### Screening crystals of space group P3m1 for a target density of states near the Fermi level

The task is to find, among 16 crystals of space group P3m1, a crystal whose density of states near the Fermi level is 0.340 states/eV per atom, with a tolerance of 0.020 states/eV per atom. Each candidate is calculated in turn using rVV10 in VASP. The following table shows the volume per atom of the candidates, as found in earlier calculations.

```
candidate   volume per atom (Å³)
NbSnTeSe3                  25.93
Ti2MoSe2S4                 20.06
WSnSe2S2                   22.71
AlBP2                      15.44
MoSnSe3S                   23.21
NbMoTeSe3                  23.49
WSnS4                      21.25
Cd2FeBr5Cl                 27.29
TaNbSi                     18.14
Ti2MnSe2S4                 20.07
Si3SnPbC3                  15.66
ReMoTe3S                   24.12
Mg2FeBr5Cl                 25.52
In3Co2Au3                  21.59
ZrHfNb2N4                  11.70
TaNbTeSe3                  24.41
```

Within crystals of space group P3m1, earlier calculations suggest that a larger volume per atom usually comes with a higher density of states near the Fermi level. That tendency guides which candidate is tried next. The search begins with MoSnSe3S, for which the calculation gives 0.398 states/eV per atom. As the result lies above the target, the next choice is In3Co2Au3, with a smaller volume per atom of 21.59 Å³. It gives 0.637 states/eV per atom. The result for In3Co2Au3 runs against the expected tendency and moves away from the target. Other things besides volume per atom must play a part, so the search continues. As the result lies above the target, the next choice is AlBP2, with a smaller volume per atom of 15.44 Å³. It gives 0.298 states/eV per atom. From the last two results, a straight line suggests a volume per atom of about 16.20 Å³. The remaining candidate closest to this is Si3SnPbC3 (15.66 Å³), giving 0.217 states/eV per atom. With Si3SnPbC3 the value moved in the wrong direction, which shows that volume per atom does not decide everything. The search continues. Since the value falls short of the target, the next candidate should have a larger volume per atom. This is Ti2MoSe2S4, at 20.06 Å³, which yields 0.345 states/eV per atom. The result fits the target, so this is the crystal in question. In all, five runs were made.